**HgTe (zinc blende): adjusting thickness of a film with (100) faces to reach a set minimum direct gap**

We looked for the thickness of a film with (100) faces at which HgTe (zinc blende) has a minimum direct gap of 1.281 eV, to within 0.050 eV, using PBEsol in Quantum ESPRESSO. Calculations could be set up at 4.6, 6.9, 9.2 and 11.5 Å and at no other settings.

A first run was made at 6.9 Å and gave 0.726 eV. Too low. With only one point the direction was unclear, so we ran a second calculation at 11.5 Å, which gave 0.360 eV. This moved away from the target. We went to the other side, to 4.6 Å, and got 1.278 eV. That result met the target of 1.281 eV, and no further runs were made.